Calculations with PBEsol in VASP search 15 crystals that contain tin for a volume per atom of 17.8 Å³, within 0.5 Å³. One candidate is calculated at a time.

The mean atomic mass of each candidate is already known. It is listed below.

| candidate | structure | mean atomic mass (u) |
|---|---|---|
| InPtSn | half-Heusler | 142.87 |
| Mg4ZnSnO6 | P2/m | 31.44 |
| ZrTiSn2S8 | C2/m | 52.75 |
| Nb15Sn | Pm-3m | 94.52 |
| NiCu4Au3Sn4 | Amm2 | 114.89 |
| MgCu4Sn | F-43m | 66.20 |
| Mn2FeSn | Ama2 | 71.11 |
| NbSnO4 | Cmmm | 45.94 |
| SiSn3 | I-42d | 96.05 |
| CdSnSb2 | P3m1 | 118.66 |
| Si6Ge7Sn | R3m | 56.83 |
| TiSnSe | P3m1 | 81.85 |
| Ni2AuSn | Cmcm | 108.27 |
| Y2NiSnO6 | P4/mmm | 45.12 |
| BaSnO3 | I4/mcm | 60.81 |

Earlier results for crystals that contain tin suggest a rule. A higher mean atomic mass mostly comes with a larger volume per atom. Candidates were chosen with this in mind.

The search begins with Y2NiSnO6, which gives 11.9 Å³. This falls short of the target. Mn2FeSn is chosen next, since its mean atomic mass of 71.11 u is higher. The result is 13.1 Å³. The result is too low. The next crystal, Nb15Sn, has a higher mean atomic mass of 94.52 u. It yields 17.7 Å³. The crystal meets the condition. The search took three runs.